# Finding the biaxial strain in the (110) plane at which TiSiC2 (P-4m2) reaches the wanted mean nearest-neighbour distance

We look for the biaxial strain in the (110) plane at which TiSiC2 (P-4m2) has a mean nearest-neighbour distance of 1.9228 Å, within 0.0008 Å. All runs use LDA in VASP 6.6.1. The available settings are limited to -3, -2, -1 and 0 %.

The first result, at 0 %, is 1.9274 Å. The value so far is too high. Since stretching a crystal usually moves its atoms apart, the next run used −1 %, which gave 1.9224 Å.

This is close enough to the target, and the search ends after two runs. An interpolation between the runs gives about −0.92 % for exactly 1.9228 Å.